Calculations with PBE, performed in VASP 6.6.1, are used to locate the share of Zn replaced by Cd at which Zn5Te2Se2S (Cm) has a volume per atom of 28.753 Å³, within 0.300 Å³. Within this study, a crystal can be computed at 0, 20, 60, 80 and 100 % only.

The search begins at 0 %, where the result is 25.092 Å³.

Since the first run already used an extreme setting and its result came out too low, there was no choice about the direction of the next step. That step was 60 %, with a result of 28.614 Å³. The value is acceptably close to 28.753 Å³, and no further runs are required.